Finding the pressure at which CuAuO2 (R-3m) reaches a set volume per atom

This search looks for the pressure at which the volume per atom of CuAuO2 (R-3m) equals 11.755 Å³ within 0.030 Å³. Each run is a PET-OMat-S calculation in UPET 0.3.1. Calculations can be run at 0, 2, 4, 6 and 8 GPa, but not at values in between or beyond these.

I start at 0 GPa, which gives 12.184 Å³.
So far the result has been too high. Pressure lowers the volume per atom, which is why I chose 4 GPa for the next run. The result was 11.839 Å³.
The direction was right, but the step fell short, so the next run is at 6 GPa. It yields 11.682 Å³.
This search found no setting within the tolerance. The target, 11.755 Å³, lies between the results of the neighbours 4 GPa and 6 GPa. I keep 6 GPa as the closest, with 11.682 Å³, and a linear estimate between the two gives about 5.1 GPa.